## Selecting from indium-doped crystals by maximum gap near the Fermi level

Task: among 11 indium-doped crystals, identify one whose maximum gap near the Fermi level is 5.61 eV to within 0.10 eV. The maximum gap near the Fermi level is obtained with PBEsol calculations in VASP 6.6.1, one crystal at a time. We begin with the distance to the site's neighbours of each candidate, known from earlier calculations.

```
candidate  crystal structure                      defect  mean distance to neighbours (Å)
MgZnO2                  P3m1  In-doped, cell of 32 atoms                             2.10
La2SiO5               P2_1/c  In-doped, cell of 32 atoms                             2.04
Li2PtH4               I4/mmm  In-doped, cell of 28 atoms                             1.77
SiPbC2                 P-4m2  In-doped, cell of 32 atoms                             2.20
BaSnF6                   R-3  In-doped, cell of 32 atoms                             2.06
Si3N4                 P6_3/m  In-doped, cell of 28 atoms                             2.02
ZnN2O6                  Pa-3  In-doped, cell of 36 atoms                             2.19
ZnSe             zinc blende  In-doped, cell of 32 atoms                             2.70
LiTaGeO5                C2/c  In-doped, cell of 32 atoms                             2.03
LiCd5O3F5                R3m  In-doped, cell of 28 atoms                             2.09
HfSnO4                Pmn2_1  In-doped, cell of 24 atoms                             2.16
```

In earlier results for indium-doped crystals, the distance to the site's neighbours and maximum gap near the Fermi level mostly move in opposite directions, a larger distance to the site's neighbours going with a smaller maximum gap near the Fermi level. This shapes the choice.

The calculation for In-doped ZnSe, taken first, gives 0.96 eV. Since the value falls short of the target, we choose a smaller distance to the site's neighbours: In-doped BaSnF6 (2.06 Å), which gives 5.57 eV. That is close enough to the target, so this crystal is the answer.